Calculations with PBEsol in VASP 6.6.1 are used to find a pressure for Ta2O5 (C2/c). At that setting, the band gap should equal 3.221 eV within 0.008 eV. Runs are possible at 0, 3, 6 and 9 GPa, and at no other setting.

The first run, at 0 GPa, gives 3.093 eV. The value from the first run is too low. That run used the outermost setting, so nothing lies further in that direction. We therefore turn to 6 GPa, and obtain 3.219 eV. The run at 6 GPa gives 3.219 eV, which meets the target of 3.221 eV. This required two runs.